Crystals of space group C2/m: selection by density of states near the Fermi level

Objective: a density of states near the Fermi level of 0.73 states/eV per atom ± 0.04 states/eV per atom among 9 crystals of space group C2/m. Method: optB86b-vdW in VASP, one candidate per run. Relaxation of the structures had been done separately with PBE.

The known mean atomic mass of each candidate is listed below.

```
candidate  mean atomic mass (u)
Al6CuRu2                   47.5
FeNi2Pt                    92.1
Ga2Ni3Sn2                  79.0
VWSi4                      57.9
Cu2H                       42.7
CoGe                       65.8
MnNi2Pt                    91.9
CoNi2Pt                    92.8
Ta2H                      121.0
```

The choice of candidates follows a trend seen earlier for crystals of space group C2/m. Where the mean atomic mass is higher, the density of states near the Fermi level is mostly higher as well. Cu2H is calculated first and gives 0.16 states/eV per atom. Since the result is below target, Ga2Ni3Sn2 is chosen for its higher mean atomic mass of 79.0 u. It gives 0.34 states/eV per atom. Below target. The next candidate, FeNi2Pt, has a higher mean atomic mass of 92.1 u and returns 1.31 states/eV per atom. Fitting a straight line to the last two results gives a mean atomic mass near 84.3 u. MnNi2Pt, with 91.9 u, is closest among those left and returns 1.19 states/eV per atom. Search closed without a match. From the results so far and the rule guiding the search, the wanted crystal should have a mean atomic mass between 79.0 u and 91.9 u, yet none of the untried candidates falls in that range. The closest result was that of Ga2Ni3Sn2, at 0.34 states/eV per atom.